Finding the biaxial strain in the (110) plane that gives CdGeP2 (I-42d) the wanted band gap

For CdGeP2 (I-42d), which biaxial strain in the (110) plane gives a band gap of 0.60 eV within 0.01 eV? Calculations with PBEsol in FLEUR answer this. Before these calculations, the structures were relaxed with HSE06. Results can be obtained only for 0, +0.8, +1.6 and +2.4 %.

We begin at 0 % and get 0.77 eV. Run one was made at an extreme setting and came out too high. That leaves settings on one side only. +1.6 % is next, with a result of 0.65 eV. By a straight line through the last two results, the target lies at about +2.27 %. Closest setting: +2.4 %. It gives 0.60 eV. The result is close enough to 0.60 eV. The search ends here, after three runs.